Searching among crystals of space group C2/m for a wanted minimum direct gap

The task is to find, among 12 crystals of space group C2/m, one whose minimum direct gap is 3.6 eV, within 0.3 eV. Candidates are calculated one after another with GLLB-SC in GPAW. Before these calculations, the structures were relaxed with PBEsol. The mean atomic masses of all candidates are available beforehand and listed here:

\begin{tabular}{lr}
\hline
candidate & mean atomic mass (u) \\
\hline
Al3InN4 & 31.47 \\
ZnAl4SnO8 & 30.00 \\
MgGeO3 & 28.99 \\
Y2Si2O7 & 31.45 \\
HfTi3O8 & 37.51 \\
Sr2MgB2S6 & 37.59 \\
Ga2O3 & 37.49 \\
Al2O3 & 20.39 \\
Pb4TeSe2S & 143.30 \\
Pb2SeS & 131.36 \\
In2O3 & 55.53 \\
SiGe3O8 & 31.16 \\
\hline
\end{tabular}

For crystals of space group C2/m, earlier results show that the minimum direct gap is mostly smaller where the mean atomic mass is higher. We let this guide the search. For Al2O3, the first crystal calculated, the minimum direct gap is 8.2 eV. The last value is too high. A higher mean atomic mass points to In2O3, at 55.53 u, which gives 2.8 eV. A linear estimate based on the last two results gives a mean atomic mass of about 50.32 u. The closest remaining candidate, Sr2MgB2S6 with 37.59 u, gives 3.4 eV. This is the crystal we were looking for, so the search ends here.